### Band gap of KTaO3 (cubic perovskite) as a function of strain along [111] under uniaxial stress

At what strain along [111] under uniaxial stress is the band gap of KTaO3 (cubic perovskite) equal to 2.59 eV, within 0.01 eV? r2SCAN calculations in the unnamed code give the answer. Calculations can be done at -4.5, -3, -1.5 and 0 % and at no other setting.

First run: 0 %, result 2.63 eV.

Starting at the extreme setting left a value that is too high. Every remaining setting lies on one side. The next run uses −1.5 % and gives 2.59 eV. Close enough to the target. Search finished after two runs.